Finding the pressure that gives Ti6GaPb (P-6m2) a set mean nearest-neighbour distance

For Ti6GaPb (P-6m2), the pressure that gives a mean nearest-neighbour distance of 2.8259 Å, within 0.0030 Å, is sought with PBE calculations in VASP. The search is limited to runs at 0, 2, 4 and 8 GPa.

Starting at 4 GPa gives 2.8556 Å.

So far the result is too high, and pressure usually brings the atoms closer together. The search therefore moves to 8 GPa: 2.8271 Å.

That meets the target of 2.8259 Å within tolerance. The search stops here, after two runs.